Which share of Ge replaced by C brings SiGe (zinc blende) to the desired volume per atom

I looked for the share of Ge replaced by C at which SiGe (zinc blende) has a volume per atom of 18.839 Å³, allowing 0.600 Å³ either way, using PBE in GPAW. The calculations can only be carried out at 0, 25, 50, 75 and 100 %, so the answer is limited to these settings.

The calculation at 75 %, the first of the series, gave 12.960 Å³. The result is too low, but a single run cannot indicate the direction. A second run at 50 % gave 15.423 Å³.

On a straight line through the two latest runs, the target falls at about 15 %. The run at 25 %, the closest available, gave 18.608 Å³. With this result the target is met within the tolerance, after three runs.

The runs described above are listed below in the order in which they were made.

| share replaced (%) | volume per atom (Å³) |
|---|---|
| 75 | 12.960 |
| 50 | 15.423 |
| 25 | 18.608 |